Calculations with PBEsol+D3(BJ) in GPAW were used to find at which shear strain between [110] and [001] the band gap of BeTe (zinc blende) came to 2.847 eV, within 0.020 eV. The geometries used here came from an earlier relaxation with HSE06. The available settings were limited to 0, +2.25, +4.5 and +6.75 %, and no runs were made at other values.

At 0 %, the starting point, the result was 2.952 eV. At the outermost setting, the first run had returned a value above the target. The search continued on the one remaining side with +2.25 %, which gave 2.849 eV. The target of 2.847 eV was thereby met within the tolerance, and the search ended after two runs.